At which share of Ni replaced by Fe does the net spin moment per atom of Ni (fcc) come to 1.800 μB, within 0.080 μB? This is determined by calculations with r2SCAN in VASP 6.6.1. Runs can only be made at the following settings: 0, 25, 50 and 75 %.

The first run, at 0 %, gives 0.731 μB.

Setting 50 % was chosen next. The first run, at the end of the available range, had given a value below the target, which leaves only settings on one side. The run with 50 % gives 1.768 μB. This is within tolerance of the target, and the search ends.